You wanted to know which of the 11 crystals that contain scandium has a shear modulus of 77 GPa, within 4 GPa. Since the shear modulus has to be calculated for one candidate at a time, I ran them one after another with PET-OMat-S in UPET.

Each candidate's volume per atom was already available from earlier calculations, and the table below lists them.

```
candidate   structure  volume per atom (Å³)
ScNbRu2Si2     Pmn2_1                  15.5
Sc3AlN4          R-3m                  10.8
ScAlGa2N4         R3m                   9.9
YSc4N5           I4/m                  12.2
ScHfFe4         F-43m                  14.1
ScAl2GaN4        R-3m                   9.5
ScCu        CsCl type                  17.2
ScNi6TeC2S         Pm                  14.0
Sc2Ga8Cu       P4/mmm                  17.4
Y3ScPt4Bi4      P-43m                  25.0
Sc3Al2GaN6       P3m1                  12.8
```

For crystals that contain scandium, earlier results show the volume per atom and shear modulus mostly move in opposite directions: where the volume per atom is larger, the shear modulus is mostly lower. That guided the choice.

To begin with I took ScAl2GaN4, which gave 147 GPa. To bring the value down, the next candidate needed a larger volume per atom, so I took ScNbRu2Si2 (15.5 Å³), which gave 76 GPa. This time the result was 76 GPa for ScNbRu2Si2, close enough to 77 GPa, and two runs had been enough.